This memo reports a search for the pressure at which BeS (wurtzite) has a lattice parameter c of 5.5171 Å, to within 0.0100 Å. All runs use PBEsol in VASP. Runs are available only at 0, 5, 10 and 20 GPa.

A first calculation at 0 GPa returns 5.6283 Å. So far the value is too high, and pressure usually shortens the lattice parameters. On that basis 10 GPa is next. Outcome: 5.4742 Å.

Drawing a straight line through the last two results puts the target near 7.2 GPa. At 5 GPa, the nearest setting available, the result is 5.5444 Å. Result of the search: no setting found. The target, 5.5171 Å, falls between the values for the neighbouring settings 5 GPa and 10 GPa, and neither is close enough. 5 GPa is nearer, at 5.5444 Å. Interpolating linearly, the target would be reached at about 6.9 GPa.